The volume per atom of ZrHfTi2O8 (Cm) should come to 12.964 Å³ (tolerance 0.010 Å³). The strain along [010] under uniaxial stress is varied, and each setting is calculated with PET-OMAD-S in UPET. We can set up runs at -3, -2, -1 and 0 % and at no other setting.

Run 1, at 0 %, yields 13.134 Å³.

Stretching a crystal usually gives it more volume. With the value too high, that points to −1 % as the next setting. Result: 13.071 Å³.

The last two runs, joined by a straight line, put the target near −2.7 %. Next is −3 %, the nearest available, with 12.938 Å³.

Since the target falls between −3 % and −1 %, the next run is at −2 %, between them: 13.005 Å³.

Between −3 % and −2 % the result passes 12.964 Å³, yet both miss the tolerance. There is no setting in between. Best available: −3 %, giving 12.938 Å³. By a straight line between the two, the target would be reached at roughly −2.6 %.